To determine the biaxial strain in the (100) plane that gives VPt2 (Immm) a density of 16.762 g/cm³ (within 0.030 g/cm³), I performed calculations with MEAM in LAMMPS 22 Jul 2025. Calculations are available only at the following settings: -1.2, 0, +1.2 and +2.4 %.

I started the search at −1.2 %, where the value comes out as 17.285 g/cm³. The search has so far produced a value that is too high. As stretching a crystal usually lowers its density, the setting to try next is +1.2 %. Its result is 16.775 g/cm³. This lies within the tolerance of the target, so I end the search here, after two runs.